The aim was to identify the strain along [0001] under uniaxial stress at which CdZnS2 (P3m1) has a minimum direct gap of 1.20 eV, within 0.01 eV. To this end, PBEsol calculations were carried out with VASP. Only the settings -1, 0, +1 and +2 % could be sampled in the calculations.

A first run at +2 % gave 1.14 eV.
The first run was performed at an end of the range of settings and fell short of the target. The remaining candidates therefore lay on one side only, and the calculation was repeated with 0 %, giving 1.25 eV.
The target is reached at about +0.9 % according to a straight line through the last two results. At +1 %, the closest available setting, 1.20 eV was found.
This is within the tolerance, and the search was therefore ended.